We asked at which share of Sb replaced by As the bulk modulus of Mg3Sb2 (C2/m) reaches 49.4 GPa, to within 0.6 GPa, and answered this with PBEsol calculations in VASP. Only the settings 0, 25, 50, 75 and 100 % are accessible in these calculations.

The search begins at 25 %, with a result of 46.8 GPa.

The result is too low, but with only one point the direction of change is unknown. A second run at 75 % gives 53.1 GPa.

A straight line through the last two runs reaches the target at about 46 %. The nearest available setting is 50 %, which gives 49.1 GPa.

That result lies within the tolerance, so the search stops after three runs.

To make the procedure easier to follow, the runs described above are listed here in the order they were made.

| share replaced (%) | bulk modulus (GPa) |
|---|---|
| 25 | 46.8 |
| 75 | 53.1 |
| 50 | 49.1 |